Selection by Debye temperature from crystals that contain nickel

Which of 11 crystals that contain nickel has a Debye temperature of 433.0 K, within 7.0 K? Debye temperature is calculated for one candidate at a time with MACE-MPA-0 in MACE.

Mean atomic mass of the candidates, known in advance:

| candidate | mean atomic mass (u) |
|---|---|
| MnFe2Ni3 (P2/m) | 57.1 |
| TiAl2Ni (Heusler) | 40.1 |
| TaNi2Si2 (I4/mmm) | 70.9 |
| Al7Ni (C2/m) | 30.9 |
| NiCu4Sn (C2) | 71.9 |
| CdCoNiGe (P4mm) | 75.7 |
| Co4NiSi10 (R-3m) | 38.4 |
| MnFe7Ni5Pt (P4mm) | 66.7 |
| Co2NiCu (P-6m2) | 60.0 |
| V6NiSi (P-4m2) | 49.1 |
| Ni2Si5 (P4/mmm) | 36.8 |

Among crystals that contain nickel, a higher mean atomic mass has mostly gone with a lower Debye temperature in earlier results, and the search uses this.

The first candidate is NiCu4Sn. Its Debye temperature is 297.6 K.

This is too low, so a crystal with a lower mean atomic mass is next: V6NiSi, with 49.1 u. It gives 503.7 K.

Fitting a straight line to the last two points gives a mean atomic mass of about 56.9 u. MnFe2Ni3, at 57.1 u, is the nearest match left. It yields 473.0 K.

A straight line through the last two results puts the target at a mean atomic mass of about 67.5 u. Of the candidates left, MnFe7Ni5Pt comes nearest, at 66.7 u, and it gives 442.0 K.

Linear estimate from the last two results: mean atomic mass ≈ 69.5 u. Nearest remaining candidate: TaNi2Si2 (70.9 u), result 320.3 K.

Status: no match. Expected mean atomic mass range, from the results so far and the search rule: 66.7 u to 70.9 u. Untried candidates in that range: none. Closest result: MnFe7Ni5Pt, with 442.0 K.